Which biaxial strain in the (001) plane brings the c-axis product of resistivity and mean free path of WSi2 (I4/mmm) to 45.1 ×10⁻¹⁶ Ω m², give or take 0.4 ×10⁻¹⁶ Ω m²? The calculations below, done with r2SCAN in the unnamed plane-wave code, settle it. Runs were only possible at -2.25, -1.5, -0.75 and 0 %, so the answer is limited to those points.

First try: −0.75 %, which gives 42.2 ×10⁻¹⁶ Ω m². To see which way to go from a value that is too low, a second run at 0 % is needed. It gives 44.8 ×10⁻¹⁶ Ω m². With that, the target is met within tolerance and no further runs are needed.